The aim is to find, by calculation with PBEsol in the unnamed plane-wave code, the biaxial strain in the (0001) plane for which the volume per atom of Co2NiSi6 (P-3m1) equals 12.152 Å³ within 0.020 Å³. Calculations are available at -3.6, -2.4, -1.2 and 0 % and at no other settings.

The search opens with a run at 0 %, which gives 12.589 Å³. It is known that stretching a crystal usually gives it more volume. Given a value that is too high, the search turns to −1.2 %, where the result is 12.403 Å³. The linear estimate from the last two runs is about −2.8 %, and the nearest available setting, −2.4 %, yields 12.243 Å³. According to a straight line through the two most recent results, the target lies at about −3.1 %. Since the nearest setting available is −3.6 %, the next run is made there and gives 12.161 Å³. Here the result agrees with the target of 12.152 Å³ to within the tolerance, and the search closes after four runs.